For Al2O3 (R-3c), I'm looking for the biaxial strain in the (0001) plane that gives a minimum direct gap of 6.8 eV ± 0.1 eV, using MS2 in GPAW. Before these calculations, the structures had been relaxed with PBEsol. The settings we could run are -0.75, 0, +0.75 and +1.5 %. Nothing in between was computed.

Run 1 at 0 % comes out at 6.6 eV. That's too low, and one run doesn't show which way to go, so the next is at -0.75 %. It gives 6.8 eV. That meets the target of 6.8 eV: -0.75 % gives 6.8 eV, after two runs in total.